Finding a wanted transverse speed of sound among crystals of three elements

The question is which of 14 crystals of three elements has a transverse speed of sound of 2.24 km/s, within 0.10 km/s. I calculated the transverse speed of sound for one candidate at a time, with r2SCAN+D3(BJ) in GPAW.

I looked up the mean nearest-neighbour distance for each candidate in earlier calculations. The table below lists them.

| candidate | mean nearest-neighbour distance (Å) |
|---|---|
| LiZnP (half-Heusler) | 2.4511 |
| AlBP2 (R3m) | 2.0788 |
| KNaTe (P4/nmm) | 3.2307 |
| AlGa2Sb3 (I-4m2) | 2.6434 |
| K3NaH4 (Pm-3m) | 2.7120 |
| LiInS2 (I-42d) | 2.4298 |
| Na4HF3 (Pm-3m) | 2.3053 |
| GaBP2 (P-4m2) | 2.1109 |
| AlIn3Sb4 (Pmm2) | 2.7384 |
| HgCdSe2 (P-4m2) | 2.6478 |
| Li3BrCl2 (I4/mmm) | 2.5173 |
| AlGa2P3 (I-4m2) | 2.3609 |
| CsPbCl3 (cubic perovskite) | 3.0483 |
| ZnHgS2 (P6_3mc) | 2.3712 |

I went by a trend seen in earlier results for crystals of three elements. Those with a larger mean nearest-neighbour distance mostly have a lower transverse speed of sound.

1. The search began with AlBP2. That gives 5.49 km/s.
2. Too high, so I picked CsPbCl3, whose mean nearest-neighbour distance is larger at 3.0483 Å. Its result is 1.62 km/s.
3. The result is below the target. I moved to a crystal with a smaller mean nearest-neighbour distance, AlIn3Sb4 with 2.7384 Å. It comes out at 2.17 km/s.

This is the one. The search among the crystals stops here.